## Matching a required density within crystals that contain nitrogen

Goal: pick, from 13 crystals that contain nitrogen, a crystal with a density of 10.38 g/cm³ within 0.20 g/cm³. The density comes from PBE runs in VASP 6.6.1, one candidate at a time.

The mean atomic mass is known beforehand for each candidate:

<table>
<tr><th>candidate</th><th>mean atomic mass (u)</th></tr>
<tr><td>Mn2Fe2N (Cmmm)</td><td>47.1</td></tr>
<tr><td>Nb8N5 (Cmmm)</td><td>62.6</td></tr>
<tr><td>Sc3GaInN5 (R3m)</td><td>38.9</td></tr>
<tr><td>Sc6Ga2InN9 (P-31m)</td><td>36.1</td></tr>
<tr><td>ZnBi3N (Pm-3m)</td><td>141.3</td></tr>
<tr><td>Y6AlN7 (C2/m)</td><td>47.0</td></tr>
<tr><td>ScIn5N6 (Cm)</td><td>58.6</td></tr>
<tr><td>Y3Sc3AlN7 (R3m)</td><td>37.6</td></tr>
<tr><td>ScAl2Ga4InN8 (I-4m2)</td><td>37.8</td></tr>
<tr><td>YScN2 (P4/mmm)</td><td>40.5</td></tr>
<tr><td>TaVCN (Cm)</td><td>64.5</td></tr>
<tr><td>Y2AlGa2N5 (I4mm)</td><td>41.4</td></tr>
<tr><td>Al2GaInN4 (I-42m)</td><td>36.8</td></tr>
</table>

Among crystals that contain nitrogen, those with a higher mean atomic mass mostly have a higher density, according to earlier results. We use this to choose the next candidate. The first candidate is Nb8N5, with a density of 8.15 g/cm³. The result falls short of the target. We move to a higher mean atomic mass and take TaVCN (64.5 u), which yields 10.49 g/cm³. The result lies within the tolerance, so this is the crystal we look for, found after two runs.